The question here is which of 14 crystals that contain sulfur has a bulk modulus of 57.9 GPa, within 3.0 GPa. The bulk modulus is calculated with PBEsol in VASP 6.6.1, one candidate at a time.

Earlier calculations give the volume per atom for every candidate, as follows:

\begin{tabular}{lr}
\hline
candidate & volume per atom (Å³) \\
\hline
La2SO2 (P-3m1) & 19.192 \\
NaSrLiGeS4 (I-4) & 21.677 \\
CuInS2 (I-42d) & 20.778 \\
TiSnS4 (I-4) & 25.259 \\
LiNbS2 (P6\_3/mmc) & 15.353 \\
CdZnS2 (P3m1) & 21.925 \\
TiSO (P2\_13) & 12.930 \\
BeHg2Te2S (Imm2) & 26.825 \\
Mg3CdTe2SeS (Pmm2) & 28.852 \\
Na5LiS3 (Imm2) & 21.738 \\
Zn2Hg2TeS3 (P3m1) & 24.243 \\
Pb4SeS3 (Pmmm) & 26.387 \\
In2CdS4 (I-4) & 25.219 \\
MgHgS2 (P4/mmm) & 19.203 \\
\hline
\end{tabular}

Earlier results for crystals that contain sulfur show that those with a larger volume per atom mostly have a lower bulk modulus, so I used that to guide the choice.

1. Starting with La2SO2, the result was 107.9 GPa.
2. The value is too high, so the next choice was TiSnS4, whose volume per atom is larger at 25.259 Å³. It came out at 15.2 GPa.
3. The linear estimate from the last two results is a volume per atom of about 22.464 Å³. The remaining candidate nearest to that is CdZnS2, at 21.925 Å³, and it gave 67.4 GPa.
4. The result lies above the target. The next candidate was Zn2Hg2TeS3, with a larger volume per atom of 24.243 Å³, and it gave 57.8 GPa.

Since that is close enough to 57.9 GPa, this crystal is the one the search was meant to find, and the search ends after four runs.